**Biaxial strain in the (001) plane and the volume per atom of TiNi (P4/nmm)**

This section asks one question. What biaxial strain in the (001) plane gives TiNi (P4/nmm) a volume per atom of 13.55 Å³, within 0.02 Å³? Runs with PBEsol in VASP settle it. Only the settings 0, +1, +2 and +3 % are available for runs.

We start at 0 %. The result is 13.10 Å³.

The current result is too low. Because stretching a crystal usually gives it more volume, the search turned to +2 %, which gave 13.39 Å³.

By a linear estimate from the last two runs, the target lies near +3.1 %. The closest setting is +3 %. Its result is 13.54 Å³.

The value falls within the tolerance. The search took three runs in all.

The table below lists all runs in the order they were made.

```
strain (%)  volume per atom (Å³)
0                          13.10
2                          13.39
3                          13.54
```